For In7As6P (R3), what biaxial strain in the (11-20) plane gives a volume per atom of 28.661 Å³ within 0.090 Å³? Calculations with PET-OMat-S, done in UPET, will tell us. The calculations can only be run at the following settings: -1.5, 0, +1.5 and +3 %.

At +1.5 %, the starting point, the calculation yields 29.773 Å³. The result so far is too high. Since stretching a crystal usually gives it more volume, the next setting should lie on the side that corrects this, so we ran −1.5 %, which gave 28.613 Å³. This meets the target within the tolerance, and the search stops here. All together, two runs were made. To reach 28.661 Å³ exactly, one would need about −1.38 %, as interpolation between the runs shows.